# Mean nearest-neighbour distance among crystals of space group I4/mmm

Which of 15 crystals of space group I4/mmm has a mean nearest-neighbour distance of 2.87 Å, within 0.05 Å? The mean nearest-neighbour distance is calculated with RPBE in SIESTA, one candidate at a time.

The table lists the mean atomic mass of each candidate, which is already known:

| candidate | mean atomic mass (u) |
|---|---|
| Zr2Zn | 83 |
| Zr2Au | 126 |
| Sr2Ti2Sb2OF2 | 63 |
| Nb2O5 | 38 |
| TiAl3 | 32 |
| Nb2Se5 | 83 |
| Zr2Ag | 97 |
| Pt3W | 192 |
| V2O5 | 26 |
| SnPb4Se5 | 134 |
| LaAl4 | 49 |
| Sr3Mo2O7 | 47 |
| TiTaAl2 | 71 |
| Ta2O5 | 63 |
| LiHf2 | 121 |

We rely on a trend seen in crystals of space group I4/mmm. There, the mean nearest-neighbour distance is mostly larger when the mean atomic mass is higher. The trend applies only to crystals of space group I4/mmm.

The first candidate is Zr2Zn. Its mean nearest-neighbour distance comes out at 2.96 Å. Too high. Next comes TiTaAl2, whose mean atomic mass is lower at 71 u. Its result is 2.84 Å. This crystal meets the target. No further candidates are needed.